Locating a target lattice parameter b for C5F4 (P2_1/c) by varying the pressure

To find the pressure that brings the lattice parameter b of C5F4 (P2_1/c) to 5.980 Å within 0.004 Å, a series of rVV10 calculations was run in the unnamed code. Calculations are, however, available only at 0, 0.5, 1 and 1.5 GPa, so the answer must be drawn from these settings alone.

A first calculation at 1 GPa produces 6.005 Å. It is known that pressure usually shortens the lattice parameters. As the result obtained so far is too high, the search moves accordingly to 1.5 GPa, where the value is 5.980 Å. This agrees with the target of 5.980 Å to within the tolerance, and the search ends after two runs.